For Nb2Cr2CN (P4mm), the strain along [100] under uniaxial stress that gives a volume per atom of 11.089 Å³, within 0.020 Å³, is sought here with PBEsol in VASP. The accessible settings are limited to -3, -1.5, 0, +1.5 and +3 %, and no intermediate values can be run.

A first run at −3 % yields 10.930 Å³. So far the result is too low, and stretching a crystal usually gives it more volume. This points to −1.5 % as the next setting, which yields 11.010 Å³. From a linear estimate through the last two runs, the target lies near 0.0 %. The run at 0 %, the closest available, gives 11.089 Å³. Here the result falls within the tolerance, which concludes the search.